**Crystals that contain carbon: locating a crystal by its elastic constant C33**

Which of these 15 crystals that contain carbon reaches an elastic constant C33 of 396 GPa, to within 20 GPa? Candidates were calculated one by one, PET-OMat-S in UPET. Known formation energies from earlier calculations, per candidate:

```
candidate   structure  formation energy (eV/atom)
Zr3CN             R3c                      -1.096
Mn6Cd2CN       P4/mmm                      -0.057
Ge2Pb3C          P3m1                       0.773
TaVSiC            R3m                      -0.412
ZrSi5SnC5          P3                       0.309
LiHgB2C2        P-3m1                       0.004
TiVC             P3m1                      -0.569
Zr2Si4Ge5C       P3m1                       0.267
TaNbC2         P4/mmm                      -0.583
ZrHf6C4N3         R3m                      -1.380
TaRuC2         P4/mmm                       0.153
VMoC            I-4m2                      -0.245
Nb3V2CN4         R-3m                      -0.829
Zr3Al2W3C4       P3m1                      -0.452
VWC2             P3m1                       0.260
```

Among crystals that contain carbon, a higher formation energy has mostly gone with a lower elastic constant C33 in earlier results, so the search uses that.

I started with LiHgB2C2. Result: 133 GPa. The result is too low. Nb3V2CN4, whose formation energy is -0.829 eV/atom and so lower, gives 387 GPa. This crystal meets the target within the tolerance. Total: two runs.